### A search among crystals of space group C222 that contain germanium for a chosen volume per atom

In this section I look among 9 crystals of space group C222 that contain germanium for one whose volume per atom is 14.4 Å³, to within 0.4 Å³. Each candidate was calculated in turn with PET-OMAD-S, using UPET 0.3.1. To guide the search, I use the mean atomic mass, which is known for all candidates and given below.

```
candidate      mean atomic mass (u)
ZrHfTi2Si4Ge4                 64.03
Sc2In2GeSnSe8                 81.62
TiTa2WSi4Ge4                  83.04
Ti2Si3Ge                      42.10
ZrTi2TaSi4Ge4                 64.23
Ta2NbGe6                      98.95
Ta3Si2Ge4                     98.84
Sc4GeSnTe8                    99.43
Ge2BiSb3Se8                   96.52
```

Earlier results for crystals of space group C222 that contain germanium show that those with a higher mean atomic mass mostly have a larger volume per atom. I use this to guide the choice of the next candidate. The search starts with ZrHfTi2Si4Ge4. Its volume per atom is 15.8 Å³. This is too high, so I turned to a crystal with a lower mean atomic mass: Ti2Si3Ge, whose mean atomic mass is 42.10 u. It gives 14.2 Å³. The search is over: this is the crystal that meets the target of 14.4 Å³.